## Finding the biaxial strain in the (001) plane at which Zr3HfO8 (P-4m2) reaches a given minimum direct gap

Aim: find the biaxial strain in the (001) plane at which Zr3HfO8 (P-4m2) has a minimum direct gap of 3.92 eV (tolerance 0.01 eV). Method: PBE, run in CP2K. Possible settings for the runs: -1.5, -0.75, 0, +0.75 and +1.5 % only.

First run at 0 %: 4.08 eV. The value is too high, but a single run gives no direction. Tried +0.75 % next and got 4.03 eV.

The change was in the right direction but too small. Continued to +1.5 %, which gives 3.92 eV. This is close enough to 3.92 eV, so the search ends here, after three runs.